This section determines, by r2SCAN calculations in GPAW, the biaxial strain in the (001) plane for which the band gap of Mg2ZnCdTe4 (Cm) is 1.968 eV, within 0.006 eV. The admissible settings for a run are limited to -1.5, 0, +1.5 and +3 %.

At 0 %, the first run yields 1.951 eV. The value lies below the target. To establish the direction, a second run is made at +3 %, with the result 1.699 eV.

The direction of the last step was wrong. A run at −1.5 %, on the opposite side, yields 1.967 eV. This result lies within the tolerance, and the search ended.

The table below lists each run in the sequence in which it was performed.

```
strain (%)  band gap (eV)
0                   1.951
3                   1.699
−1.5                1.967
```